Elastic constant C11 among crystals of space group P-6m2

The question addressed here is which of 9 crystals of space group P-6m2 has an elastic constant C11 of 229 GPa, within 8 GPa. The elastic constant C11 is calculated for one candidate at a time with rev-vdW-DF2 in VASP. The volumes per atom of the candidates are known from previous calculations and are given below.

| candidate | volume per atom (Å³) |
|---|---|
| CrMoS4 | 17.0 |
| BAs | 18.3 |
| GaBP2 | 20.4 |
| AlN | 11.9 |
| GaTe | 30.7 |
| WMoSe2S2 | 19.2 |
| GaN | 13.6 |
| WMo3S8 | 17.9 |
| BN | 8.8 |

Prior results for crystals of space group P-6m2 suggest that the elastic constant C11 is mostly lower where the volume per atom is larger, and the search makes use of this relation.

For GaN, the first candidate, the elastic constant C11 is found to be 403 GPa.

This result is too high, so a crystal with a larger volume per atom is taken next: BAs, whose volume per atom is 18.3 Å³. It gives 336 GPa.

The value lies above the target. The next candidate is therefore GaBP2, with a larger volume per atom of 20.4 Å³, and its calculation yields 234 GPa.

Accordingly, this is the crystal sought, and no further candidates need to be examined.